One of 11 crystals of space group Cm is to be found whose shear modulus is 13.3 GPa, to within 2.0 GPa. PET-OMAD-S calculations in UPET treat one candidate at a time.

From earlier calculations, the candidates have the following mean nearest-neighbour distances:

```
candidate      mean nearest-neighbour distance (Å)
Ge7Sn3C2                                    2.2799
Zn2TeSe                                     2.4891
Cd4Te3S                                     2.6710
Si8Sn3C                                     2.2252
ScAl2InN4                                   1.9455
Al3In2SbAs4                                 2.5078
Cd4Ge4As3P5                                 2.3861
InTlN2                                      2.1785
Mg6SbAs3                                    2.6770
Al5GaIn2As6N2                               2.2060
Al3Ga3InN7                                  1.9220
```

Guide: among crystals of space group Cm, earlier results link a larger mean nearest-neighbour distance with a lower shear modulus in most cases.

1. Starting with Cd4Ge4As3P5, the calculation gives 18.1 GPa.
2. Since the value is too high, the next candidate has a larger mean nearest-neighbour distance: Zn2TeSe, with 2.4891 Å. Result: 25.1 GPa.
3. Zn2TeSe does not follow the guide, as its result moved away from the target. So more than mean nearest-neighbour distance matters, and the search continues. Since the value is too high, the next candidate has a larger mean nearest-neighbour distance: Cd4Te3S, with 2.6710 Å. Result: 13.5 GPa.

This matches the target of 13.3 GPa, so this crystal is the one sought. The search ends after three runs.